## A survey of crystals of the Cu3Au type in search of a wanted longitudinal speed of sound

To find a crystal among 16 crystals of the Cu3Au type whose longitudinal speed of sound is 4.37 km/s, within 0.10 km/s, we run MACE-MPA-0 calculations in MACE for one candidate at a time. We begin from the mean nearest-neighbour distance of each candidate, known from earlier calculations and shown in the table below.

```
candidate	mean nearest-neighbour distance (Å)
CaIn3	3.34
NiCu3	2.55
YZr3	3.28
NbNi3	2.61
NiTc3	2.67
LaIn3	3.39
TaAg3	2.95
PdMo3	2.81
TiPd3	2.78
PdPt3	2.80
Fe3Ge	2.58
LiGa3	2.88
FePt3	2.77
AlNi3	2.52
ZrNi3	2.66
NiPt3	2.74
```

For crystals of the Cu3Au type, a larger mean nearest-neighbour distance mostly goes with a lower longitudinal speed of sound, as earlier results show. We use this to choose among the candidates.

For PdPt3, the first candidate, the result is 4.06 km/s. The result is too low. Following the rule of thumb, we pick NiPt3, which has a smaller mean nearest-neighbour distance of 2.74 Å, and obtain 4.32 km/s. That settles the search: this crystal is the one that was looked for.